We search 11 films with (100) faces for a net spin moment per atom of 2.0 μB. The tolerance is 0.1 μB. Candidates are calculated one after the other with PBEsol in SIESTA 5.4.2.

For each candidate, the density of states near the Fermi level is known from earlier calculations. The values are as follows.

| candidate | crystal structure | film | DOS within 0.2 eV of the Fermi level (states/eV per atom) |
|---|---|---|---|
| CrO2(100) | P4_2/mnm | 8.8 Å | 0.36 |
| LiZn2Ru(100) | – | 7 Å, Li at the surface | 0.61 |
| Fe2Ni3(100) | C2/m | 7.2 Å | 1.03 |
| NiCu2(100) | Immm | 3.7 Å | 0.72 |
| MnFeNi2(100) | I-4m2 | 5.2 Å | 1.06 |
| VGeO4(100) | Cmmm | 12.7 Å | 0.25 |
| LaFeGe3(100) | I4mm | 4.3 Å | 0.75 |
| FeNi(100) | C2 | 8.1 Å | 0.89 |
| LaMnSi(100) | P4/nmm | 6.0 Å | 0.91 |
| FeCoNi(100) | I4mm | 3.7 Å | 1.20 |
| FeCoNi3(100) | – | 7 Å, Co at the surface | 1.38 |

Earlier results for films with (100) faces show that a higher density of states near the Fermi level mostly goes with a larger net spin moment per atom. This guides the choice.

1. For FeNi(100), the first candidate, the net spin moment per atom is 1.7 μB.
2. Since the value is too low, we try MnFeNi2(100). Its density of states near the Fermi level of 1.06 states/eV per atom is higher. The result is 1.9 μB.

It meets the target within the tolerance. The search ends after two runs.